## Which of the crystals that contain cobalt comes closest to the wanted density

This search runs through 9 crystals that contain cobalt to find a density of 8.88 g/cm³, allowing 0.30 g/cm³. Calculations with MACE-MPA-0 in MACE 0.3.16 are done for one crystal at a time.

The candidates and their known mean atomic masses are listed here.

| candidate | structure | mean atomic mass (u) |
|---|---|---|
| TiCo2Ir | P4/mmm | 89.49 |
| Al4CoCu | I422 | 38.40 |
| Co2RhMo | P4/mmm | 79.18 |
| TiCoBi | half-Heusler | 105.26 |
| CoNiSi4 | P4/mmm | 38.33 |
| TaCo2Mo | Cmmm | 98.69 |
| LaCoPS | P4/nmm | 65.22 |
| FeCo9 | P-6m2 | 58.62 |
| HfCoSi | half-Heusler | 88.50 |

The choice is guided by earlier results for crystals that contain cobalt. In these, a higher mean atomic mass mostly accompanies a higher density. HfCoSi is calculated first and gives a density of 9.24 g/cm³. Since the value is too high, the search moves to a lower mean atomic mass. Co2RhMo, with 79.18 u, gives 10.35 g/cm³. Co2RhMo does not follow the expected trend, since its result lies further from the target. The mean atomic mass is not the only influence. The search is continued. Since the value is too high, the search moves to a lower mean atomic mass. FeCo9, with 58.62 u, gives 8.82 g/cm³. This crystal fulfils the condition. The search ends after three runs.